# Which of the crystals of space group I4/mcm that contain oxygen has the wanted mean nearest-neighbour distance

We seek, among 12 crystals of space group I4/mcm that contain oxygen, one with a mean nearest-neighbour distance of 2.303 Å (tolerance 0.020 Å). Candidates are calculated one by one with PBEsol in SIESTA. The table gives the known mean atomic mass of each candidate.

| candidate | mean atomic mass (u) |
|---|---|
| CaMoO3 | 37 |
| SrHfO3 | 63 |
| SrMnO3 | 38 |
| Ba4NaSb3O | 106 |
| CaTiO3 | 27 |
| BaPbO3 | 79 |
| SrTiO3 | 37 |
| ScAlO3 | 24 |
| ScInO3 | 42 |
| MgMnO3 | 25 |
| SrMoO3 | 46 |
| YAlO3 | 33 |

Earlier results for crystals of space group I4/mcm that contain oxygen show that those with a higher mean atomic mass mostly have a larger mean nearest-neighbour distance. This guides the choice. The first candidate is ScInO3. Its mean nearest-neighbour distance comes out at 2.111 Å. Since the value falls short of the target, we choose a higher mean atomic mass: SrHfO3 (63 u), which gives 2.171 Å. Below target, so the next candidate has a higher mean atomic mass. This is BaPbO3, at 79 u, giving 2.296 Å. That matches the target within the tolerance, and the search is complete after three runs.